Using PBEsol in VASP, we vary the pressure for Zr2Pb4Sb2O13 (Imm2) until its lattice parameter b comes to 7.4322 Å, within 0.0090 Å. Runs are possible only at the following settings: 0, 3, 6 and 9 GPa.

The search begins with a run at 0 GPa, which gives 7.5565 Å. So far the result is too high, and pressure usually shortens the lattice parameters. That points to 3 GPa as the next setting. It gives 7.4945 Å.

From the last two runs, a linear estimate places the target at about 6.0 GPa. At 6 GPa, the nearest available setting, we obtain 7.4381 Å. This result is close enough to 7.4322 Å, so we stop here.